# Matching a target ionisation energy within a set of films that contain strontium

Target: an ionisation energy of 6.62 eV, within 0.10 eV, among 8 films that contain strontium. Candidates are calculated one at a time with PBEsol in ABINIT 10.8.3. The band gap of each candidate is known from earlier calculations:

```json
[
  {"candidate": "SrCa2O3(001)", "crystal structure": "–", "film": "14 Å, Sr at the surface", "band gap (eV)": 1.97},
  {"candidate": "SrSnO2(010)", "crystal structure": "P2_1/m", "film": "8.9 Å", "band gap (eV)": 1.97},
  {"candidate": "Sr2MgH5Br(10-10)", "crystal structure": "–", "film": "9 Å, Br at the surface", "band gap (eV)": 2.02},
  {"candidate": "BaSrH2Cl2(100)", "crystal structure": "–", "film": "9 Å, Sr at the surface", "band gap (eV)": 3.85},
  {"candidate": "Sr2MgH5I(10-10)", "crystal structure": "–", "film": "9 Å, I at the surface", "band gap (eV)": 1.83},
  {"candidate": "Sr2MgH6(10-10)", "crystal structure": "–", "film": "9 Å, H at the surface", "band gap (eV)": 1.54},
  {"candidate": "Sr2MgH5Cl(10-10)", "crystal structure": "–", "film": "9 Å, Cl at the surface", "band gap (eV)": 2.12},
  {"candidate": "CsSrBr3(100)", "crystal structure": "Pnma", "film": "8.4 Å", "band gap (eV)": 4.20}
]
```

Guide for the choice: in earlier results on films that contain strontium, those with a larger band gap mostly had a higher ionisation energy.

Candidate 1, Sr2MgH5Cl(10-10): ionisation energy 3.99 eV.

Below target. CsSrBr3(100), whose band gap is larger at 4.20 eV, gives 6.56 eV.

This is the crystal that was sought. The search ends.